Finding the biaxial strain in the (100) plane that gives ZrHfGe2O8 (I-4) a target volume per atom

Target: a volume per atom of 10.985 Å³ ± 0.020 Å³ for ZrHfGe2O8 (I-4). The setting varied is biaxial strain in the (100) plane, and each run is a MACE-MPA-0 calculation in MACE. The available settings are limited to 0, +1, +2 and +3 %.

The search begins at 0 %, which yields 10.715 Å³. The value so far is too low. Since stretching a crystal usually gives it more volume, the next run used +1 %, which gave 10.848 Å³.

Drawing a straight line through the last two results puts the target near +2.0 %. At +2 %, the nearest setting available, the value is 10.982 Å³. That lies close enough to 10.985 Å³, and the search stops after three runs.